Formation energy among crystals of space group Imm2 that contain oxygen

We search 8 crystals of space group Imm2 that contain oxygen for a formation energy of -1.6759 eV/atom, within 0.0400 eV/atom. The calculations use LDA in the unnamed plane-wave code. One candidate is done at a time.

From earlier calculations, the volume per atom is known for every candidate. It is listed below.

| candidate | volume per atom (Å³) |
|---|---|
| BaCaRu2O6 | 11.6 |
| HfTiV2O8 | 10.2 |
| TiNbV2O8 | 10.1 |
| ZrTiV2O8 | 10.3 |
| TiV2RuO8 | 9.7 |
| BaRu2PbO6 | 12.0 |
| BaSrRu2O6 | 11.9 |
| ZrSiGe2O8 | 9.6 |

The choice rests on earlier results for crystals of space group Imm2 that contain oxygen. In these, the volume per atom and the formation energy mostly rise together.

First candidate: HfTiV2O8, giving -3.0959 eV/atom. The result is below the target. So the next pick is BaRu2PbO6, with a larger volume per atom of 12.0 Å³. It gives -1.6807 eV/atom. That is close enough to -1.6759 eV/atom. This crystal is the answer.